A search among crystals of four elements for a given band gap

Which of 10 crystals of four elements has a band gap of 1.6 eV, within 0.1 eV? To find out, we calculate the band gap for one candidate after another with PBEsol in ABINIT.

The mean atomic mass is already known for every candidate and is listed below.

| candidate | mean atomic mass (u) |
|---|---|
| HfTiPb2O6 (Imm2) | 73.7 |
| Al2GaSb2N (P3m1) | 63.5 |
| Y3ScGa2N6 (C2/m) | 44.6 |
| Ga2In2Sb3As (Pm) | 101.2 |
| In7As2P3N2 (Cm) | 76.8 |
| Zr2Ge2SnC (I-4m2) | 76.4 |
| ZrAlWC (P6_3mc) | 78.5 |
| KH2ClO (Cmcm) | 18.5 |
| Cs2YAgCl6 (Fm-3m) | 67.5 |
| Li2HfWO6 (P4/m) | 47.2 |

To pick candidates, we rely on what earlier results for crystals of four elements show: those with a higher mean atomic mass mostly have a smaller band gap.

The first candidate is Cs2YAgCl6, and its band gap comes out as 3.7 eV.

That is too high, so a crystal with a higher mean atomic mass is next: ZrAlWC, whose mean atomic mass is 78.5 u. It gives 0.0 eV.

The linear estimate from the last two results is a mean atomic mass of about 73.7 u, so we take HfTiPb2O6, whose mean atomic mass of 73.7 u is nearest among those left. It gives 2.4 eV.

The target lies below this value. The next crystal should have a higher mean atomic mass, and In7As2P3N2, at 76.8 u, is chosen. Its result is 0.0 eV.

Because the result is too low, we choose Zr2Ge2SnC next, whose mean atomic mass of 76.4 u is lower. Its value is 0.0 eV.

The search ends here without a match. Going by the results so far and the rule that guided the search, the crystal we are after should have a mean atomic mass between 73.7 u and 76.4 u, but none of the candidates we have not yet tried falls in that range. The closest result came from HfTiPb2O6, at 2.4 eV.